The target is a formation energy of -1.67 eV/atom for SiO2 (P6_3/mmc), within 0.06 eV/atom. The setting to vary is share of Si replaced by Ge. Each run uses PBE in VASP 6.6.1. The settings at which a calculation may be performed are restricted to 0, 25, 50, 75 and 100 %.

At 25 %, the first run yields -2.46 eV/atom.

Too low so far. One point cannot show the trend. The next run is at 0 %, and it gives -2.80 eV/atom.

A linear estimate from the last two runs points to about 83 %. The run at 75 % is the nearest possible. Its value is -1.81 eV/atom.

The last step went the right way but not far enough. So the next run is further on, at 100 %. It gives -1.49 eV/atom.

No setting meets the target of -1.67 eV/atom. The target lies between the results for 75 % and 100 %. These two settings are neighbours. Neither result is within the tolerance. The closest is 75 %, at -1.81 eV/atom. A straight line between the two results reaches -1.67 eV/atom at about 86 %.